**Target net spin moment per atom of Fe2CoNi (P4/mmm) and the strain along [100] under uniaxial stress that yields it**

This section determines the strain along [100] under uniaxial stress that gives Fe2CoNi (P4/mmm) a net spin moment per atom of 1.624 μB, within 0.005 μB, from LDA calculations in SIESTA 5.4.2. The geometries stem from an earlier relaxation at the PBEsol level. The available settings are limited to -2.25, -1.5, -0.75 and 0 %.

Our starting point is −1.5 %, with a result of 1.651 μB.

This is too high, and a single run does not show which way to go, so we add a run at −2.25 %. It gives 1.626 μB. This value is within the tolerance, which ends the search.